Finding the strain along [0001] under uniaxial stress that gives GaAlAs2 (R3m) a wanted mean nearest-neighbour distance

Using r2SCAN in VASP, we calculate the mean nearest-neighbour distance of GaAlAs2 (R3m) at several values of the strain along [0001] under uniaxial stress until it reaches 2.4549 Å, within 0.0010 Å. Calculations are available only at -1.5, -0.75, 0, +0.75 and +1.5 %, so the answer has to be chosen from among these settings.

A first calculation at -1.5 % yields 2.4383 Å. The result up to now is too low. It is known that stretching a crystal usually moves its atoms apart, so the setting should be changed in that sense, and we therefore try -0.75 %, obtaining 2.4478 Å.

A linear estimate based on the last two runs gives about -0.19 %. The nearest possible setting, 0 %, yields 2.4552 Å. That is close enough to the target, and the search is complete after three runs.